Our aim is a mean nearest-neighbour distance of 2.537 Å for TaNi2 (I4/mmm), within 0.002 Å. The setting to vary is the pressure, and each run is a PBEsol calculation in VASP. Runs can be done at 0, 3, 6 and 9 GPa, but not at any setting in between or beyond.

A first calculation at 3 GPa yields 2.558 Å.

The value we have is too high, and we know that pressure usually brings the atoms closer together. That points us to 6 GPa. This run gives 2.546 Å.

A linear estimate from the last two runs points to about 8.2 GPa. We use 9 GPa, the nearest setting we can run, and obtain 2.536 Å.

That meets the target of 2.537 Å. The search is complete after three runs.